This section seeks the biaxial strain in the (001) plane at which BN (zinc blende) attains a volume per atom of 5.82 Å³, to within 0.02 Å³, using MACE-MPA-0 as implemented in MACE. Calculations are available only at -2, -1, 0, +1 and +2 %, so the answer can be given only in terms of these settings.

A first calculation at 0 % gives a value of 6.00 Å³. It is established that stretching a crystal usually gives it more volume. As the value found up to this point is too high, the search continued at -1 %, where the calculation gave 5.92 Å³. A linear estimate based on the last two runs puts the target near -2.2 %. Since the closest setting available is -2 %, the run is made there, with a result of 5.82 Å³. This lies within the tolerance of the target, and the search therefore ends here.

Taken together, the runs of this section appear in the following table in chronological order.

\begin{tabular}{lr}
\hline
strain (\%) & volume per atom (Å³) \\
\hline
0 & 6.00 \\
-1 & 5.92 \\
-2 & 5.82 \\
\hline
\end{tabular}